We want to find the biaxial strain in the (001) plane at which BaFe2As2 (I4/mmm) has a volume per atom of 19.700 Å³, allowing 0.020 Å³ either way. Each run is a calculation with MACE-MPA-0 in MACE 0.3.16. Runs are available at -1.2, 0, +1.2 and +2.4 % and at no other settings.

We start at +2.4 % and get 19.871 Å³.

The value so far is too high. We know that stretching a crystal usually gives it more volume, so the next setting to try is +1.2 %. It gives 19.701 Å³.

That is within the tolerance, and no further runs are needed.